Search over share of Te replaced by Se for a target lattice parameter c of IrTe2 (C2/m)

The aim is a lattice parameter c of 5.410 Å for IrTe2 (C2/m), within 0.020 Å, and the share of Te replaced by Se needed for it is determined by calculation (r2SCAN, VASP 6.6.1). Only the settings 0, 16.7, 66.7, 83.3 and 100 % are available for the runs.

A first run was made at 100 %, giving 5.024 Å. The first run was made at an end of the available range, and the value obtained was too low. Only settings on one side therefore remain, and 83.3 % is used next. A value of 5.132 Å is obtained. A linear estimate from the last two runs places the target near 40 %. The closest available setting is 16.7 %, where 5.343 Å was obtained. Since the last step moved in the right direction but fell short, a run further on, at 0 %, was made and gave 5.401 Å. The value is accepted, since it falls within the tolerance of the target. The search ends after four runs.